From 8 films that contain tellurium, a crystal is to be identified whose ionisation energy is 5.49 eV, within 0.04 eV. The ionisation energy is obtained one candidate at a time from r2SCAN+D4 calculations in VASP 6.6.1. All calculations use crystal structures that had previously been relaxed with PBEsol.

For each candidate, the band gap has already been calculated. The values are as follows.

```
candidate         crystal structure    film  band gap (eV)
Ag2Te(010)                   P2_1/c   8.8 Å           0.16
CdTe(110)               zinc blende  13.9 Å           1.73
LiTeH(110)                   Pmc2_1  11.2 Å           2.62
TeO2(101)                  P4_32_12   8.1 Å           2.66
HgTe(10-10)                wurtzite   8.0 Å           0.93
BiSb3Te4Se2(010)                 Cm   6.3 Å           0.26
MgZnTe2(11-20)                  R3m   8.8 Å           2.67
SrTe(110)                 rock salt  18.7 Å           1.77
```

Earlier results for films that contain tellurium show that those with a larger band gap mostly have a higher ionisation energy. This guides the choice of candidates.

Starting with Ag2Te(010), the calculated ionisation energy is 4.88 eV. Since the value is too low, a candidate with a larger band gap is chosen, namely HgTe(10-10) (0.93 eV). The calculation gives 5.04 eV. As the value falls short of the target, the next candidate should have a larger band gap. This is CdTe(110), at 1.73 eV, which gives 5.49 eV. The result matches the target of 5.49 eV within the tolerance, so this crystal is the one looked for, found after three runs.